The task is to find the biaxial strain in the (0001) plane at which ScInO3 (R3c) has a density of 5.654 g/cm³. A result within 0.010 g/cm³ counts. We use PET-OMAD-S in UPET. The available settings are -2, -1, 0, +1 and +2 %. No values in between can be computed here.

First try: −2 %. This gives 5.773 g/cm³. Physics tells us that stretching a crystal usually lowers its density. The value is too high, so we step to 0 %. The result is 5.672 g/cm³. That step helped, but not enough. We take the next one in the same direction, to +1 %. It returns 5.622 g/cm³. No setting reaches the target. The target of 5.654 g/cm³ lies between the results for 0 % and +1 %, which are neighbours, but neither is within the tolerance. The closest is 0 %, with 5.672 g/cm³. A straight line between the two results reaches the target at about +0.4 %.